Among 16 crystals that contain aluminium, I looked for one with a band gap of 2.3 eV to within 0.2 eV, running r2SCAN+D3(BJ) in the unnamed code on one candidate after the other. The crystal structures were relaxed with r2SCAN beforehand, and these calculations use those geometries.

The mean atomic mass is already known for every candidate and is listed below.

```
candidate     structure  mean atomic mass (u)
Sc3AlGa2N6           Cm                  32.1
Al2GaInSbAs3         P1                  73.1
YScAlGaN4            Pm                  35.8
AlGa3P2N2            Cm                  40.8
ZrAl4C4           P-3m1                  27.5
Al3InO6             R-3                  29.2
Al2Cd3SnO8           Cm                  45.6
AlIn6As7             Cm                  88.6
Al4Ga2As3P2N         Cm                  45.7
Al3GaO6             R-3                  24.7
ScAl2GaN4            Pm                  28.1
YAl2InO6             Cm                  35.4
Zn3Al2SnO8           Cm                  35.5
AlGaIn2Sb4           Cm                 101.7
Al5Sb2P3            R3m                  47.1
Nb3AlC2        P6_3/mmc                  55.0
```

The choice follows a trend seen in earlier results for crystals that contain aluminium: those with a higher mean atomic mass mostly have a smaller band gap.

1. First up is Sc3AlGa2N6. Its band gap comes out at 2.6 eV.
2. To bring the value down, the next candidate has a higher mean atomic mass: YScAlGaN4 (35.8 u). The result is 2.2 eV.

The value is acceptably close to 2.3 eV, which makes this crystal the answer.